### Locating a crystal of required in-plane Young's modulus among single layers

Which of 12 single layers has an in-plane Young's modulus of 125.81 N/m, within 3.00 N/m? The in-plane Young's modulus is calculated with GFN1-xTB in tblite 0.8.0, one candidate at a time.

Values of mean nearest-neighbour distance, known from earlier calculations, are as follows for each candidate.

| candidate | mean nearest-neighbour distance (Å) |
|---|---|
| NbMoS4 | 2.436 |
| BP | 1.865 |
| B3P2N | 1.599 |
| ZrWSe4 | 2.582 |
| Mo3Se5S | 2.531 |
| Nb2Se3S | 2.485 |
| Mo3SeS5 | 2.469 |
| WMoSe4 | 2.533 |
| ZrSeS | 2.577 |
| GaN | 1.921 |
| ZrSe2 | 2.665 |
| WMoSeS3 | 2.440 |

For single layers, earlier results suggest that a larger mean nearest-neighbour distance usually comes with a lower in-plane Young's modulus, so the choice follows that trend.

The calculation for ZrSe2, the first candidate, gives an in-plane Young's modulus of 44.63 N/m.

Since the value falls short of the target, we turn to a crystal with a smaller mean nearest-neighbour distance, BP (1.865 Å). Its result is 124.67 N/m.

This matches the target of 125.81 N/m within the tolerance. The crystal sought has been found.